# Finding the biaxial strain in the (010) plane that gives ScAlN2 (Cm) its wanted effective electron mass

This search targets an effective electron mass of 1.07 mₑ, within 0.01 mₑ, for ScAlN2 (Cm). The variable is the biaxial strain in the (010) plane, and SCAN calculations in VASP supply each value. All calculations start from structures that r2SCAN had already relaxed. Runs are available at -1.5, -1, -0.5 and 0 % and at no other settings.

Starting at -1 %, we find 1.13 mₑ. We need a second point to find the direction, as the result is too high. At -0.5 %, the calculation yields 1.10 mₑ. A straight line through the last two runs reaches the target at about 0.00 %. The nearest available setting is 0 %, and it gives 1.07 mₑ. With this result inside the tolerance, the search concludes.